**Crystals of space group P3m1 that contain nitrogen: selection of a candidate by effective hole mass**

The task is to identify which of 8 crystals of space group P3m1 that contain nitrogen has an effective hole mass of 0.972 mₑ, within 0.020 mₑ. The effective hole mass is calculated with PBEsol in SIESTA 5.4.2, one candidate at a time. The geometries were taken from an earlier relaxation with PBE.

The table below lists the band gap of the candidates, taken from earlier calculations.

| candidate | band gap (eV) |
|---|---|
| B3P2N | 0.44 |
| ZnSiN2 | 0.68 |
| ScAl2BN4 | 2.30 |
| YGa5N6 | 1.51 |
| YAl3Ga2N6 | 2.10 |
| Y2Al5BN8 | 1.59 |
| GaInB2N4 | 0.99 |
| ScGa5N6 | 1.88 |

For crystals of space group P3m1 that contain nitrogen, earlier results indicate that the effective hole mass is mostly larger where the band gap is larger. This trend is used to choose the next candidate.

The first calculation, for Y2Al5BN8, gives 0.872 mₑ.

As the result falls short of the target, the next candidate should have a larger band gap. ScGa5N6, at 1.88 eV, is chosen and yields 0.527 mₑ.

The result for ScGa5N6 moved away from the target, contrary to the rule of thumb. The band gap is evidently not the only factor, and the search continues. Since the result is too low, the search moves to a larger band gap. The candidate ScAl2BN4, whose band gap is 2.30 eV, gives 0.997 mₑ.

According to a linear estimate based on the last two results, the target corresponds to a band gap of about 2.28 eV. YAl3Ga2N6, at 2.10 eV, is the closest candidate remaining and gives 0.978 mₑ.

Accordingly, this is the crystal sought, and the search is concluded.